## Finding a crystal with a given mean nearest-neighbour distance among crystals of space group I4/mmm

Calculations with PBE in VASP were run on 14 crystals of space group I4/mmm, one at a time, to find one whose mean nearest-neighbour distance reached 2.7684 Å within 0.0500 Å.

The table gives the known mean atomic mass of every candidate.

| candidate | mean atomic mass (u) |
|---|---|
| Co4RuSi10 | 41.18 |
| TaNbAl2 | 81.95 |
| YAl8Ni4 | 41.50 |
| Cs5Sr2As3 | 106.46 |
| Sr2ZrO4 | 47.21 |
| LaAl4 | 49.37 |
| K2HgO2 | 62.16 |
| K5Sr2As3 | 59.55 |
| Cd4CBr4 | 86.81 |
| Sr2Ti2Sb2OF2 | 63.17 |
| TiAu3 | 159.69 |
| Sr3Zr2O7 | 46.44 |
| Zr2Cu | 82.00 |
| Nb | 92.91 |

Previous results for crystals of space group I4/mmm had shown that the mean nearest-neighbour distance was mostly larger where the mean atomic mass was higher. This was used to pick candidates. Run 1 was on K5Sr2As3. The mean nearest-neighbour distance came to 3.3970 Å. Result too high. Moved to a lower mean atomic mass with Co4RuSi10 (41.18 u): 2.3251 Å. From a straight line through the last two points, the target lay at a mean atomic mass of about 48.78 u. LaAl4, at 49.37 u, was the closest match left, and it gave 2.7587 Å. Its result lay within the tolerance, so this was the crystal looked for. The search ended after three runs.